12 crystals of space group Pm. Looking for a density of 5.7 g/cm³ (within 0.3 g/cm³). One calculation per candidate, PBEsol in the unnamed code. Mean atomic mass is already known for every candidate. Listed below.

```
candidate      mean atomic mass (u)
Cd3CoO4                          58
Sc4AlGaIn4N10                    44
Ag2AuSn                         133
CsKAg4IBrCl4                     79
Ti3NbSi3Ge                       49
Sc3B5P8                          27
TaNi6Ir2Si3                      83
Sc4GaInN6                        37
Ti3Nb2Cr3N8                      37
Hf2TiTaSi8                       68
BaNa4SrCd2Sb4                    86
V5Ni4Pt4Ge3                      93
```

For crystals of space group Pm, a higher mean atomic mass mostly goes with a higher density. That is from earlier results. We use it to pick the next candidate.

1. Run 1 is Hf2TiTaSi8. Its density comes out at 7.4 g/cm³.
2. Over target, so lower mean atomic mass next. Candidate Ti3NbSi3Ge, mean atomic mass 49 u. Result: 5.5 g/cm³.

This is the one. We stop here.